## Finding a crystal with a chosen minimum direct gap among crystals of space group P3m1

Here we search among crystals. There are 16 crystals of space group P3m1 to choose from. We want a minimum direct gap of 2.82 eV (within 0.20 eV). Each calculation uses CP2K 2026.2 with PBEsol and covers one candidate. Keep in mind where the structures come from. They were relaxed earlier with r2SCAN. We already know the mean atomic mass for every candidate. Here it is:

| candidate | mean atomic mass (u) |
|---|---|
| Si7SnC8 | 25.7 |
| ZrSi7C8 | 24.0 |
| HgPb3S4 | 118.8 |
| ZrCdN2 | 57.9 |
| Zn8Se3S5 | 57.5 |
| Al2SbAs | 62.7 |
| CaTiN2 | 29.0 |
| LuYO3 | 62.4 |
| MgZrN2 | 35.9 |
| ZrZnN2 | 46.2 |
| Zn3SeS2 | 56.5 |
| Cd3HgS4 | 83.3 |
| HfSi3O8 | 32.6 |
| ZrSi3O8 | 25.3 |
| MgCdSe2 | 73.7 |
| TiSi3O8 | 21.7 |

Here a rule from crystals of space group P3m1 helps. As the mean atomic mass goes up, the minimum direct gap mostly goes down in these crystals. We choose accordingly. We begin with Al2SbAs. Its calculated minimum direct gap is 0.24 eV. With the result below the target, the search moved to TiSi3O8, whose mean atomic mass is lower at 21.7 u, and obtained 4.30 eV. A linear estimate gives a mean atomic mass of about 36.6 u. We choose MgZrN2, whose mean atomic mass of 35.9 u is the closest remaining. The calculation gives 2.92 eV. This crystal meets the target, 2.82 eV, and we stop after three runs.